### The biaxial strain in the (100) plane needed for a target strain normal to the plane in TaP (I4_1md)

We want the biaxial strain in the (100) plane at which TaP (I4_1md) has a strain normal to the plane of 2.71 %, to within 0.20 %. To find it we run r2SCAN in VASP 6.6.1 at several settings. Runs are possible only at -3, -1.5, +1.5 and +3 %.

Our first setting is +1.5 %. It gives −1.18 %. The current result is too low. It helps to recall that a crystal that is stretched in a plane usually gets thinner across it. Following that, we moved to −3 %, with a result of 2.72 %. That is within the tolerance, so the search ends here. If we interpolate between the runs, the setting for exactly 2.71 % comes out near −2.99 %.